This section looks for the biaxial strain in the (001) plane at which the density of Mg4ZnO5 (I4/m) is 4.38 g/cm³, within 0.01 g/cm³. All runs use rigid-ion Morse in LAMMPS. Calculations can be carried out only at the following settings: -2, -1, 0, +1 and +2 %.

At 0 %, the first run gives 4.27 g/cm³. So far the result is too low, and stretching a crystal usually lowers its density. This points to −1 % as the next setting, which yields 4.33 g/cm³.

Next, a linear estimate through the last two runs gives about −1.8 %, so the run is made at −2 %, the nearest available. It gives 4.38 g/cm³. This is within the tolerance of the target, and the search ends.